From a set of 11 crystals that contain oxygen, a crystal with a volume per atom of 9.8 Å³, allowing a deviation of 0.2 Å³, is to be found. Each candidate is calculated individually in VASP at the PBEsol level. Before the search, the mean atomic mass of each candidate is already available, as shown in the following table.

| candidate | structure | mean atomic mass (u) |
|---|---|---|
| ScGa2BiO6 | R3 | 49 |
| Sr2AgAuO4 | C2/m | 68 |
| Li2NiO2 | Immm | 21 |
| MgZnAl3GaO8 | R3m | 26 |
| CrPtO2 | C2/m | 70 |
| Mg4ZnO5 | Immm | 24 |
| TaAgO3 | Fd-3m | 67 |
| NaLiTiMoO6 | R3 | 27 |
| TaAsO5 | C2/c | 48 |
| CaHfAl2O6 | R32 | 37 |
| Nb6WC2O5 | P3m1 | 60 |

The choice of candidates is guided by earlier results for crystals that contain oxygen, in which a higher mean atomic mass mostly goes with a larger volume per atom. For Nb6WC2O5, the first candidate, the calculated volume per atom is 11.7 Å³. This result is above the target, so a crystal with a lower mean atomic mass is taken next: CaHfAl2O6, whose mean atomic mass is 37 u. It gives 9.7 Å³. The search ends here, since this crystal reaches the target of 9.8 Å³ within the tolerance after two runs.